To identify a crystal with a density of 4.32 g/cm³ (tolerance 0.30 g/cm³) among 10 crystals that contain gallium, PBEsol calculations were run in VASP for one candidate at a time. For all candidates, the mean atomic mass had been determined previously. The values are listed below.

```
candidate    structure  mean atomic mass (u)
RbGaH8N4          P4/n                    16
NaGaSO            P3m1                    35
Ga4NiCu4Pt        P4mm                    79
GaFe2Au        Heusler                    95
YGa2InN4          P2/m                    50
GaIn2Sb2N        I-4m2                    93
AlGa2In2Sb5      I-4m2                   100
Al2Ga2AsPN2         P1                    41
AlGa3As3P           Cm                    61
GaHg2            P-62m                   157
```

Earlier results for crystals that contain gallium showed that those with a higher mean atomic mass mostly had a higher density. This guided the choice of candidates.

The first candidate was YGa2InN4, for which the density came out as 7.26 g/cm³. The result was too high, so a crystal with a lower mean atomic mass was chosen next: RbGaH8N4, with a mean atomic mass of 16 u. It gave 2.66 g/cm³. A linear estimate from the two most recent results put the target near a mean atomic mass of 28 u. The closest remaining candidate was NaGaSO, with 35 u, which yielded 3.46 g/cm³. The value was below the target. A crystal with a higher mean atomic mass, Al2Ga2AsPN2 at 41 u, was calculated next and yielded 4.31 g/cm³. With this result, the crystal that was looked for had been found.